**Search over strain along [001] under uniaxial stress for a target uniaxial stress of AlAgB4C4 (P2/m)**

The aim is a uniaxial stress of -1.11 GPa for AlAgB4C4 (P2/m), within 0.10 GPa, and the strain along [001] under uniaxial stress needed for it is determined by calculation (PBE, VASP). For this question, results can be obtained at -1, -0.5, +0.5 and +1 % only.

A first run was made at -0.5 %, giving -0.54 GPa. It is known that more stretching needs more tensile stress. As the current value is too high, -1 % is chosen for the next run, and a value of -1.13 GPa is obtained. The result lies within the tolerance of the target, and no further runs are made. In total, two runs were required. By interpolation between the runs, a value of exactly -1.11 GPa is expected at about -0.983 %.